For Mo2TeSeS2 (P3m1), a density of 6.15 g/cm³ is wanted, with a tolerance of 0.01 g/cm³. The strain along [0001] under uniaxial stress is changed from run to run, and the density is calculated each time with PBE+D2 in ABINIT. Runs are restricted to a fixed set of settings, namely -2, -1, 0, +1 and +2 %.

A value of 6.27 g/cm³ is found in the first run, which is made at 0 %. So far the result is too high. It is known that stretching a crystal usually lowers its density. Accordingly, +1 % is tried next, and 6.22 g/cm³ is obtained. A straight line through the last two runs reaches the target at about +2.4 %. The nearest setting available is +2 %, where 6.16 g/cm³ is obtained. The required accuracy has been reached, and the search is finished with three runs.